In this section I look for the strain along [110] under uniaxial stress that brings the band gap of SiC (zinc blende) to 0.97 eV, within 0.01 eV, with calculations done in VASP at the PBEsol level. Only the settings -2.4, -1.6, -0.8 and 0 % were available for the runs.

The search begins at -1.6 %, where the result is 1.06 eV.

This value is higher than the target, and to find out which way to go a second run was made at -2.4 %, which gives 0.97 eV.

This value is sufficiently close to the target, and so no further runs were needed.